Tuning the volume per atom of Si2Ge (P3m1) by strain along [0001] under uniaxial stress

Goal: find the strain along [0001] under uniaxial stress at which the volume per atom of Si2Ge (P3m1) equals 20.58 Å³ to within 0.02 Å³. Method: Tersoff calculations in LAMMPS 22 Jul 2025. Only the following settings can be used in a run: -3, -2, -1 and 0 %.

Run 1 is at -1 % and gives 20.72 Å³. At this point the result is too high. It is known that stretching a crystal usually gives it more volume. Applying this, the next setting is -2 %, and the run gives 20.59 Å³. No further runs are needed, because this value is within the tolerance. In total, the search took two runs.